## Dependence of the mean nearest-neighbour distance of Ni2AsBr (P-6m2) on pressure

Calculations with PBEsol in the unnamed code were used to find the pressure at which Ni2AsBr (P-6m2) has a mean nearest-neighbour distance of 2.394 Å, within 0.003 Å. Only the settings 0, 5, 10 and 15 GPa can be computed.

The initial run at 0 GPa resulted in 2.444 Å. So far the result is too high. It is known that pressure usually brings the atoms closer together. The search therefore moves to 5 GPa. There the value is 2.416 Å. A linear estimate from the last two runs places the target near 8.9 GPa. We used the nearest available setting, 10 GPa, and obtained 2.396 Å. This lies within the tolerance of the target value. No further runs are needed.